HSE06 calculations in VASP are used to find the biaxial strain in its plane at which VSbC2 (single layer) has a band gap of 0.844 eV, to within 0.005 eV. Geometry relaxation was done separately, with PBE. Only the settings -1.2, 0, +1.2 and +2.4 % are open for runs.

Starting at 0 %, the result is 0.878 eV.

The value is above the target, and the direction is not yet known. Second run at +2.4 % gives 0.811 eV.

On a straight line through the last two runs, the target falls at about +1.2 %. The run at +1.2 %, closest to that, gives 0.846 eV.

That lies close enough to the target of 0.844 eV, and the search stops here after three runs.